Which of the crystals of space group Cm came closest to the wanted band gap

Which of 9 crystals of space group Cm had a band gap of 1.17 eV, within 0.07 eV? To find out, we calculated the band gap of one candidate at a time, using rSCAN in VASP. The structures used here came from an earlier relaxation with PBE.

To guide the search, we used the mean atomic mass, which was already known for all candidates. The table below gives it.

```
candidate,mean atomic mass (u)
Ge2Bi2Te5,133.5
AlGa2InS6,47.4
Si3Ge5SnPb,77.3
MgZn5Se6,68.8
AlGa2InO6,37.7
Cd4HgTe3S2,109.7
AlGa4As4P,63.7
AlGa2InSe6,75.5
Ga2In3As2P3,72.7
```

We used a trend seen in earlier results for crystals of space group Cm: those with a higher mean atomic mass mostly had a smaller band gap. This guided which candidate we picked.

1. As the first candidate we took AlGa2InO6. The result was 2.75 eV.
2. This was too high, so next we chose a crystal with a higher mean atomic mass: Si3Ge5SnPb, whose mean atomic mass is 77.3 u. It gave 0.00 eV.
3. We drew a straight line through the last two results. It reached the target at a mean atomic mass of about 60.5 u, so we took AlGa4As4P, the closest remaining candidate at 63.7 u. It gave 1.16 eV.

This crystal met the target of 1.17 eV within the tolerance, so we stopped.